The target was a density of 3.988 g/cm³, within 0.200 g/cm³. The candidates were 9 crystals of space group P31m that contain nitrogen. I calculated one at a time, with PBE in CP2K. For guidance I used the mean atomic mass, which is known for all of them:

<table>
<tr><th>candidate</th><th>mean atomic mass (u)</th></tr>
<tr><td>Zr3HfNb2C3N3</td><td>59.7</td></tr>
<tr><td>B6SbP2N3</td><td>24.2</td></tr>
<tr><td>B6AsP2N3</td><td>20.3</td></tr>
<tr><td>B6As2PN3</td><td>24.0</td></tr>
<tr><td>B6Sb2PN3</td><td>31.8</td></tr>
<tr><td>Al2GaIn3N6</td><td>46.0</td></tr>
<tr><td>Zr3Hf2NbC3N3</td><td>66.8</td></tr>
<tr><td>AlGa2In3N6</td><td>49.6</td></tr>
<tr><td>Al3Ga2InN6</td><td>34.9</td></tr>
</table>

Earlier results for crystals of space group P31m that contain nitrogen show that those with a higher mean atomic mass mostly have a higher density. I used that to pick the next candidate.

First up was Zr3HfNb2C3N3. The result was 8.235 g/cm³.

Too high. Next was B6AsP2N3, with a lower mean atomic mass of 20.3 u. The result was 3.673 g/cm³.

A straight line through the last two results puts the target at a mean atomic mass of about 23.0 u. Of those left, B6As2PN3 comes nearest, at 24.0 u. It gave 4.176 g/cm³.

That matches 3.988 g/cm³ within the tolerance. This is the one. It took three runs.